### Elastic constant C33 among crystals of four elements

Which of 10 crystals of four elements has an elastic constant C33 of 449.8 GPa, within 10.0 GPa? The elastic constant C33 is calculated with PBEsol in the unnamed code, one candidate at a time.

The table lists the mean nearest-neighbour distance of each candidate from earlier calculations.

```
candidate	structure	mean nearest-neighbour distance (Å)
ScZnAsSe	R3m	2.4768
Ti2RuC2N	P-3m1	2.1204
HfNb2WN4	P-6m2	2.1716
CaGe3Se2S2	P4/mmm	2.7666
TiWSi2Ge2	P4mm	2.6579
MgZn3Te2Se2	P3m1	2.5274
BaSrPCl	P4/mmm	3.1150
Sc2Ga2As3N	I4/mmm	2.3411
VWCS	R3m	2.1770
Zn2CdHgS4	R3m	2.3877
```

We rely on a trend seen in crystals of four elements. There, the elastic constant C33 is mostly lower when the mean nearest-neighbour distance is larger. The trend applies only to crystals of four elements.

First comes Zn2CdHgS4. The calculated elastic constant C33 is 123.5 GPa.

The result is below the target, so we pick a crystal with a smaller mean nearest-neighbour distance. This is Ti2RuC2N, with 2.1204 Å. It yields 442.8 GPa.

This is within the tolerance. The search is complete.